# Screening crystals of space group Amm2 that contain nitrogen for a given density

Which of 12 crystals of space group Amm2 that contain nitrogen has a density of 8.2 g/cm³, within 0.3 g/cm³? The density is calculated with r2SCAN in VASP 6.6.1, one candidate at a time. Below, the candidates are listed with their known mean atomic masses.

| candidate | mean atomic mass (u) |
|---|---|
| Al4PN3 | 22.6 |
| Ti3Ta2VN6 | 53.4 |
| Y2AlIn3N6 | 52.8 |
| ZrHf3N2 | 109.1 |
| YScAlN3 | 33.8 |
| VW2CN2 | 76.4 |
| Sc3Al2BN6 | 23.6 |
| Ta2Nb3C2N3 | 70.7 |
| HfPN3 | 50.3 |
| YSc4InN6 | 39.0 |
| ZrHfTi2N2 | 65.6 |
| ScInN2 | 46.9 |

To choose among the candidates, we use what earlier results show for crystals of space group Amm2 that contain nitrogen: a higher mean atomic mass mostly comes with a higher density.

The first candidate is YScAlN3, with a density of 4.7 g/cm³. The result is too low. We move to a crystal with a higher mean atomic mass, ZrHfTi2N2 (65.6 u), which gives 7.8 g/cm³. From the last two results, a straight line meets the target at a mean atomic mass of roughly 69.7 u. Among those left, Ta2Nb3C2N3 is nearest with 70.7 u, and its result is 10.6 g/cm³. Summary after three runs: the wanted crystal should have a mean atomic mass somewhere between 65.6 u and 70.7 u, going by the results and the rule behind the search. The untried candidates all lie outside this range, so the search ends here. The closest value obtained was 7.8 g/cm³, for ZrHfTi2N2.